# A crystal of the required volume per atom among crystals of space group C2/c

We searched among 11 crystals of space group C2/c for one with a volume per atom of 12.93 Å³, within 0.20 Å³, calculating the volume per atom of one candidate at a time with PBE+U in VASP.

The known mean atomic mass of each candidate is given below.

```
candidate   mean atomic mass (u)
Gd2AlGe2                   97.35
Al2CdCo2O7                 33.02
NaNiCu2F7                  31.07
Nb2ZnCo2O8                 38.23
Na3VP2O8                   22.13
CaCoSn2O6                  43.24
Li4NiBiO6                  32.62
SrEu2Ge3O9                 50.23
Na2Li3VO5                  17.98
RbNaCoO2                   39.88
Li3FeAs2O8                 25.32
```

The choice was guided by earlier results for crystals of space group C2/c: among them, a higher mean atomic mass mostly came with a larger volume per atom.

A first run was made for NaNiCu2F7, giving 12.35 Å³.

Since the value was below the target, the search moved to a higher mean atomic mass with Al2CdCo2O7, at 33.02 u, which gave 13.05 Å³.

With the value inside the tolerance around the target of 12.93 Å³, this crystal was the answer, found after two runs.